## A target Debye temperature among crystals that contain hafnium

We search among 11 crystals that contain hafnium for one with a Debye temperature of 442 K within 20 K, computing one candidate at a time with PET-OMat-S in UPET.

For each candidate, the mean nearest-neighbour distance is known from earlier calculations. The table lists these values.

```
candidate             mean nearest-neighbour distance (Å)
HfAg3 (Cu3Au type)                                   3.00
HfTi2TaN4 (P2/m)                                     2.17
LaHfN2 (P4/mmm)                                      2.45
HfCoRuSi2 (Cmme)                                     2.40
Hf4CN (Cmmm)                                         2.26
Zr2Hf4C5N (Cm)                                       2.31
HfSi3Ge2N8 (Cm)                                      1.88
Hf3Ti3Al6C10 (P-3m1)                                 2.10
HfZn3 (Fm-3m)                                        2.77
Zr2HfO6 (C2)                                         1.96
ZrHf4N5 (Immm)                                       2.26
```

Among crystals that contain hafnium, a larger mean nearest-neighbour distance has mostly gone together with a lower Debye temperature in earlier results, and the search makes use of this. For HfAg3, the first candidate, we obtain a Debye temperature of 158 K. The result lies below the target. We move to a smaller mean nearest-neighbour distance and choose LaHfN2 (2.45 Å), which yields 437 K. This crystal is the one the search looks for, and the search ends after two runs.